Goal: find the pressure at which the density of states near the Fermi level of Co2Si (P6_3/mmc) reaches 0.823 states/eV per atom, within 0.005 states/eV per atom. Calculations with AM05 in SIESTA 5.4.2. Before this step, each structure was relaxed with PBEsol. The available settings are 0, 4, 8 and 16 GPa, and no others can be run.

The starting run, at 0 GPa, yields 0.916 states/eV per atom. Run one sat at the edge of the available settings and came out too high. With one side left to search, 4 GPa is next. Result: 0.890 states/eV per atom. Straight-line estimate: 14.3 GPa. Next run at 16 GPa, the nearest available, returns 0.825 states/eV per atom. The target is met within tolerance after three runs. No further runs.